### Searching among crystals of space group P3m1 that contain tellurium for a crystal with a chosen volume per atom

The aim is to find which of 11 crystals of space group P3m1 that contain tellurium has a volume per atom of 34.95 Å³, within 0.50 Å³, calculating one candidate at a time with MACE-MPA-0 in MACE.

For all candidates the mean atomic mass is known in advance, as the table shows.

```
candidate    mean atomic mass (u)
ZnCd2Te3                   112.17
PtTeSe                     133.88
AgInTe2                    119.47
Hg2TeSe                    151.94
Zn8TeSe3S4                  63.49
CdHg2Te3                   149.40
ZnCdTe2                    108.25
Mg3HgTe2SeS                 79.97
ZnPb2Te2S                  127.84
Cd3Te2Se                   111.90
LiYTeSe                     75.60
```

The choice of candidates draws on earlier results for crystals of space group P3m1 that contain tellurium, in which those with a higher mean atomic mass mostly show a larger volume per atom. For the first candidate, ZnCd2Te3, the volume per atom comes out at 34.41 Å³. Too low. Next is ZnPb2Te2S, whose mean atomic mass of 127.84 u is higher, with a result of 35.80 Å³. Joining the last two results by a straight line gives a mean atomic mass of about 118.26 u. AgInTe2, with 119.47 u, is nearest among those left and yields 35.20 Å³. After three runs, AgInTe2 gives 35.20 Å³, which is close enough to 34.95 Å³.